### The formation energy of crystals of space group Amm2 that contain germanium and the search for a target value

We look among 13 crystals of space group Amm2 that contain germanium for a formation energy of -0.45 eV/atom within 0.04 eV/atom, calculating one candidate after another with PBEsol in GPAW.

Volume per atom for each candidate, from earlier calculations:

```
candidate,volume per atom (Å³)
Pd5RuGe3,14.75
Si14GeSn,21.02
ZrWSi3Ge,15.06
Y4Al4SiGe3,19.67
PdRu5SiGe2,13.99
Nb2Si2Ge3C,18.42
Ag4SiGeSb4,23.08
WMoSi3Ge,13.74
Y2GaRe4GeC2,15.82
Cu4SiGeSb4,19.73
Au4SiGeSb4,22.99
Hf2Si2Ge3C,19.52
BaGeO3,13.83
```

Guide: for crystals of space group Amm2 that contain germanium, earlier results show a higher formation energy mostly where the volume per atom is larger.

For Cu4SiGeSb4, tried first, the formation energy comes out at 0.28 eV/atom. Above the target, so a smaller volume per atom is needed: ZrWSi3Ge, at 15.06 Å³, gives -0.36 eV/atom. A linear estimate places the target near a volume per atom of 14.40 Å³. Of the remaining candidates, Pd5RuGe3 (14.75 Å³) is closest and yields -0.45 eV/atom. The result meets -0.45 eV/atom within the tolerance, and this crystal is the one looked for.